A crystal with the chosen minimum direct gap among crystals that contain cadmium

The question is which of 16 crystals that contain cadmium has a minimum direct gap of 3.32 eV, within 0.10 eV. The minimum direct gap is calculated for one candidate at a time with PBE in CP2K. The following table shows the mean nearest-neighbour distance of the candidates, as obtained in earlier calculations.

| candidate | mean nearest-neighbour distance (Å) |
|---|---|
| CdPb2SeS2 (P3m1) | 2.91 |
| Cd3Se2S (I-4m2) | 2.64 |
| Zn3Cd2Se2S3 (R3m) | 2.44 |
| ZrTa2CdO8 (Cm) | 1.97 |
| HfCdO3 (R3c) | 2.10 |
| CaMg2CdS4 (Cm) | 2.53 |
| Lu2CdSe4 (spinel) | 2.74 |
| CdSe2 (Pa-3) | 2.55 |
| Zn3CdS4 (P-43m) | 2.39 |
| BaCdBiF (P4/nmm) | 2.90 |
| Zn2CdS3 (P6_3mc) | 2.39 |
| CdF2 (rutile) | 2.26 |
| CdGePN (P3m1) | 2.08 |
| Zn3Cd4Te7 (Imm2) | 2.76 |
| Cd6Te4SeS (P3) | 2.73 |
| CdPbS2 (P3m1) | 2.65 |

Earlier results for crystals that contain cadmium show that those with a larger mean nearest-neighbour distance mostly have a smaller minimum direct gap. This guides the choice of the next candidate.

First candidate: CdPb2SeS2, with a minimum direct gap of 0.63 eV.

Since the value is too low, a smaller mean nearest-neighbour distance is needed. HfCdO3 has 2.10 Å and gives 2.33 eV.

The value falls short, so I move to ZrTa2CdO8, where the mean nearest-neighbour distance is smaller (1.97 Å). It gives 3.35 eV.

The search is complete after three runs, since this crystal is the one that was looked for.